Setting the minimum direct gap of GaN (zinc blende) through control of thickness of a film with (110) faces

The aim is to find the thickness of a film with (110) faces that brings the minimum direct gap of GaN (zinc blende) to 1.569 eV within 0.001 eV, using optB86b-vdW calculations performed in VASP. The crystal structures had been relaxed beforehand with PBEsol. The available runs are restricted to the settings 6.4, 11.1, 15.9 and 20.7 Å.

The initial run is made at 6.4 Å and gives 1.753 eV. Because the initial run was made at the extreme setting and its value was too high, the search could continue in one direction only. At 15.9 Å the value is 1.569 eV. The value is within the tolerance of the target, so the search stops here, after two runs in total.